Candidates: 13 nitrogen-doped crystals that contain oxygen. Target: a substitution energy of 4.65 eV, within 0.10 eV. Method SevenNet-l3i5, code SevenNet, one candidate per run.

The table lists the change in volume per atom of every candidate, taken from earlier calculations.

| candidate | crystal structure | defect | change in volume (%) |
|---|---|---|---|
| Al3GaO6 | Cm | N-doped, cell of 30 atoms | 0.6 |
| SrPd3O4 | Pm-3n | N-doped, cell of 32 atoms | −0.2 |
| SrGePbO4 | P2_12_12_1 | N-doped, cell of 28 atoms | −0.1 |
| AlGaO3 | R32 | N-doped, cell of 40 atoms | 0.6 |
| ReO3 | ReO3 type | N-doped, cell of 32 atoms | 0.3 |
| LaP3O9 | C222_1 | N-doped, cell of 26 atoms | 1.5 |
| Ga3InO6 | Cm | N-doped, cell of 30 atoms | 0.8 |
| MgZn3O4 | Cm | N-doped, −2.4% biaxial strain in the (11-20) plane, cell of 32 atoms | 0.3 |
| MgTa2O6 | Pmn2_1 | N-doped, cell of 36 atoms | 0.8 |
| Ba2Nb5O9 | P4/mmm | N-doped, cell of 32 atoms | 0.0 |
| Y2CO | R-3m | N-doped, cell of 28 atoms | −0.2 |
| Ga2CO | R3m | N-doped, cell of 28 atoms | −1.6 |
| Mg3Zn2CdO6 | P3m1 | N-doped, cell of 36 atoms | −0.2 |

Trend from earlier results, limited to nitrogen-doped crystals that contain oxygen: larger change in volume per atom, mostly higher substitution energy. Candidates are picked accordingly. The first candidate is N-doped Mg3Zn2CdO6, with a calculated substitution energy of 3.98 eV. Since the value is below the target, a candidate with a larger change in volume per atom follows: N-doped ReO3, at 0.3 %. Result: 3.38 eV. The result for N-doped ReO3 moved away from the target, against the rule of thumb. Change in volume per atom alone does not decide the outcome. The search continues. To bring the value up, N-doped Ga3InO6 is taken next, with a larger change in volume per atom of 0.8 %. It gives 4.57 eV. It matches the target of 4.65 eV. Search complete after three runs.